Target: a mean nearest-neighbour distance of 2.5489 Å, within 0.0200 Å, among 10 crystals of space group P6_3/mmc. Each candidate is calculated separately with PBE in VASP.

The mean atomic mass is already known for each candidate:

```
candidate,mean atomic mass (u)
CsHgSb,152
AuCl,116
CaHI,56
RbScO2,41
Ag3Au,130
ZnSiPb,100
Ru2B3,47
InCoNi,77
GaInSe3,84
ScZnAu,102
```

For crystals of space group P6_3/mmc, previous results show the mean nearest-neighbour distance is mostly larger where the mean atomic mass is higher. We use this to pick the next candidate.

GaInSe3 goes first and comes out at 2.6295 Å.

Too high. Going to a lower mean atomic mass, I picked InCoNi (77 u), which gives 2.5358 Å.

So this crystal is the one, and no further candidates need checking.